## Tuning the minimum direct gap of NbSi2BiO8 (I-4m2) by strain along [001] under uniaxial stress

The aim is to find the strain along [001] under uniaxial stress at which NbSi2BiO8 (I-4m2) has a minimum direct gap of 0.84 eV, to within 0.01 eV. Calculations were carried out with PBEsol in GPAW. Structural relaxation was carried out beforehand with PBE, and the resulting structures were used without further change. Runs can be carried out at 0, +0.75, +1.5 and +2.25 % and at no other settings.

Starting at +0.75 %, the calculation returns 0.95 eV. The value is too high. To establish which way to move, a further run is made at +1.5 %, with the result 0.89 eV. According to a straight line through the last two values, the target should be met at roughly +2.13 %. The run at +2.25 %, the nearest setting available, gives 0.84 eV. The value 0.84 eV obtained at +2.25 % satisfies the target, so no further runs are required.

The complete set of runs, in the order in which they were made, is given in the following table.

```
strain (%),minimum direct gap (eV)
0.75,0.95
1.5,0.89
2.25,0.84
```